The task was to find which of 12 films that contain strontium had an ionisation energy of 3.90 eV, within 0.20 eV. The ionisation energy was calculated with PBE in GPAW 26.7.0 for one candidate at a time. The atomic positions and cell shapes came from an earlier relaxation with PBEsol. Earlier calculations had given the band gap for each candidate, as shown in the following table.

```
candidate	crystal structure	film	band gap (eV)
SrSnS2(110)	–	8 Å, Sn at the surface	1.000
Sr2SO(11-20)	R-3m	7.8 Å	2.272
SrS(110)	–	8 Å, Sr at the surface	2.270
SrSnO2(010)	P2_1/m	8.9 Å	2.003
SrCl2(010)	Pnnm	13.3 Å	5.115
SrCaS2(110)	–	8 Å, Ca at the surface	2.337
SrF2(010)	Pnma	3.8 Å	6.854
SrZn2SbAs(11-20)	P3m1	6.5 Å	0.641
Sr2MgH6(10-10)	P-3m1	4.7 Å	1.187
SrCaPBr(110)	–	9 Å, Ca at the surface	0.626
BaSrS2(110)	–	8 Å, Ba at the surface	2.089
SrAlGeH(11-20)	P3m1	4.2 Å	0.466
```

Earlier results showed a trend for films that contain strontium: those with a larger band gap mostly had a higher ionisation energy. This guided which candidate was tried.

The search began with Sr2SO(11-20). Its ionisation energy came out as 4.16 eV. To bring the value down, a candidate with a smaller band gap was needed. The choice was SrSnO2(010), at 2.003 eV, and its result was 3.90 eV. Since this was close enough to 3.90 eV, this crystal was the one looked for and the search ended after two runs.